Which of the crystals of space group P1 has the Debye temperature we want

Which of 11 crystals of space group P1 has a Debye temperature of 396.02 K, to within 20.00 K? To find out, the Debye temperature is calculated for one candidate at a time with SevenNet-0+D3(BJ) in SevenNet.

The table that follows sets out the mean nearest-neighbour distance for each candidate, taken from earlier calculations.

```
candidate     mean nearest-neighbour distance (Å)
Mg4Zr2SiSnN8                               1.9733
Zn4Si3GeN8                                 1.8264
Mg4Si3GeN8                                 1.8328
ZnBe2Cd3Se6                                2.3580
Hf3TiSe8                                   2.6185
Al3Ga4As7                                  2.4504
ZnBe2Cd3S6                                 2.2297
Cd4Si3GeN8                                 1.8859
TaNb5O15                                   1.9302
Ti2Si3SnO12                                1.6878
ZnBe2Cd3O6                                 1.8251
```

Previous results for crystals of space group P1 suggest a useful rule: where the mean nearest-neighbour distance is larger, the Debye temperature is mostly lower. The search makes use of this.

1. For Hf3TiSe8, the first crystal calculated, the Debye temperature is 218.70 K.
2. Too low, so we turn to a smaller mean nearest-neighbour distance, choosing ZnBe2Cd3Se6 (2.3580 Å), which gives 225.06 K.
3. To bring the value up, the next choice has a smaller mean nearest-neighbour distance: TaNb5O15, at 1.9302 Å, giving 406.07 K.

With that result, the search has found its crystal, after three runs.